We seek the biaxial strain in the (100) plane at which the volume per atom of Sr2VO4 (I4/mmm) equals 12.889 Å³ to within 0.010 Å³. The calculations use r2SCAN as implemented in VASP. Runs are limited to -1.5, -1, -0.5 and 0 %, and no intermediate settings are available.

A first calculation is made at 0 % and gives 13.129 Å³.

So far the value is too high. It is known that stretching a crystal usually gives it more volume. The search therefore moves to -1 %, which gives 12.963 Å³.

A straight line through the last two runs reaches the target at about -1.45 %. The nearest available setting is -1.5 %, which gives 12.885 Å³.

With this, the target of 12.889 Å³ is met within the tolerance, and the search stops here.